Using PET-MAD-S 1.6 in UPET 0.3.1, we calculate the surface energy of 11 films that contain molybdenum one by one until one reaches 2.50 J/m² within 0.08 J/m². Earlier calculations have already provided the mean nearest-neighbour distance of every candidate:

| candidate | crystal structure | film | mean nearest-neighbour distance (Å) |
|---|---|---|---|
| IrMoO5(010) | Amm2 | 9.9 Å | 1.86 |
| Ta2Mo(001) | Fmmm | 20.4 Å | 2.71 |
| MoGe2(001) | Pnma | 12.8 Å | 2.58 |
| MoGeO2(11-20) | R-3m | 5.6 Å | 2.03 |
| Mo2Si3Ge(010) | Amm2 | 6.8 Å | 2.55 |
| MoC(110) | zinc blende | 4.9 Å | 1.97 |
| Pt2Mo(010) | Immm | 9.8 Å | 2.71 |
| W5Mo(010) | Cmmm | 6.7 Å | 2.68 |
| BaMo3Te3(0001) | P6_3/m | 6.8 Å | 2.80 |
| MoSiGe(010) | Fdd2 | 4.4 Å | 2.52 |
| LiMoO2(11-20) | R-3m | 4.1 Å | 1.99 |

The choice is guided by earlier results for films that contain molybdenum: there, a larger mean nearest-neighbour distance mostly means a higher surface energy.

The first candidate is Mo2Si3Ge(010), with a surface energy of 2.01 J/m².

The result is below the target, so the next candidate has a larger mean nearest-neighbour distance. Pt2Mo(010), at 2.71 Å, gives 2.97 J/m².

The last two results, joined by a straight line, point to a mean nearest-neighbour distance near 2.63 Å. Among those left, MoGe2(001) at 2.58 Å is closest, and it gives 2.54 J/m².

The target of 2.50 J/m² is met, and the search ends with this crystal.